Target: a band gap of 1.512 eV for Ca3PCl3 (Pm-3m), within 0.005 eV, to be reached by adjusting the shear strain between [110] and [001]. Runs use LDA in FLEUR. The crystal structures had been relaxed with PBEsol before these calculations. Possible settings: 0, +1.2, +2.4 and +3.6 % only.

Run one is at 0 % and gives 1.547 eV.
+2.4 % comes next, because the first run, made at an extreme setting, gave too high a value and left settings on one side only. Result: 1.477 eV.
By a straight line through the last two points, the target lies at about +1.2 %. The run at +1.2 %, the closest setting available, gives 1.513 eV.
Target reached within the tolerance after three runs, so no further runs are needed.